**Finding the biaxial strain in the (001) plane that gives CsPbF3 (cubic perovskite) the desired mean nearest-neighbour distance**

Calculations with PBE in VASP were used to determine at which biaxial strain in the (001) plane the mean nearest-neighbour distance of CsPbF3 (cubic perovskite) comes to 2.654 Å, within 0.003 Å. Runs are available at -2, -1, 0, +1 and +2 % and at no other settings, which means the setting in question can only be one of these.

The search begins at +2 %, where the result is 2.668 Å. It is known that stretching a crystal usually moves its atoms apart. With the current value too high, this pointed the search toward +1 %, and the run there gave 2.661 Å. A straight line through the last two runs reaches the target at about 0.0 %, so the nearest available setting, 0 %, is taken next and gives 2.653 Å. That is close enough to 2.654 Å to fall within the tolerance, and no further runs were needed.